**Determination of the biaxial strain in the (100) plane that yields a target mean nearest-neighbour distance in W2Mo2SeS7 (Cm)**

The aim is to identify the biaxial strain in the (100) plane for which W2Mo2SeS7 (Cm) exhibits a mean nearest-neighbour distance of 2.4189 Å within 0.0010 Å. The calculations employ PBE+D3(BJ) as implemented in GPAW 26.7.0. In the present work, only the settings 0, +1, +2 and +3 % were accessible to calculation.

The first run, at 0 %, gives 2.4130 Å. The value obtained so far is too low. Since stretching a crystal usually moves its atoms apart, the next run used +1 %, which gave 2.4196 Å.

With this result inside the tolerance, the search is complete after two runs in total. From the interpolated results, exactly 2.4189 Å corresponds to a setting of about +0.89 %.